Among 11 crystals that contain selenium, which one reaches a band gap of 0.68 eV within 0.08 eV? PBEsol calculations in Quantum ESPRESSO test one candidate at a time. The formation energy of each candidate is known from earlier calculations and is listed below.

<table>
<tr><th>candidate</th><th>structure</th><th>formation energy (eV/atom)</th></tr>
<tr><td>SrCu2Se2</td><td>I4/mmm</td><td>-0.83</td></tr>
<tr><td>Sr2CaSe3</td><td>P-3m1</td><td>-2.06</td></tr>
<tr><td>Zn3HgSe2S2</td><td>Cm</td><td>-0.58</td></tr>
<tr><td>Cd5SeS4</td><td>I-4m2</td><td>-0.61</td></tr>
<tr><td>NiPdTe2Se2</td><td>P2/m</td><td>-0.29</td></tr>
<tr><td>Al2CuAsSe2</td><td>I-4m2</td><td>-0.53</td></tr>
<tr><td>AlHgAsSe</td><td>R3m</td><td>-0.34</td></tr>
<tr><td>TiNbSe4</td><td>R-3m</td><td>-0.64</td></tr>
<tr><td>Pb2SeSO6</td><td>Pm</td><td>-1.21</td></tr>
<tr><td>MgHg2TeSe2</td><td>Immm</td><td>-0.37</td></tr>
<tr><td>Hg8SeS7</td><td>P3m1</td><td>-0.18</td></tr>
</table>

Among crystals that contain selenium, a higher formation energy has mostly gone with a smaller band gap in earlier results, and the search uses this as a guide.

The search starts with Hg8SeS7, which gives 0.00 eV.

Since the value lies below the target, Zn3HgSe2S2 is chosen next for its lower formation energy of -0.58 eV/atom. It yields 0.42 eV.

The last two results, joined by a straight line, call for a formation energy near -0.83 eV/atom. Among those left, SrCu2Se2 (-0.83 eV/atom) is closest. It gives 0.74 eV.

Its result meets the target of 0.68 eV within the tolerance, and the search among the crystals ends.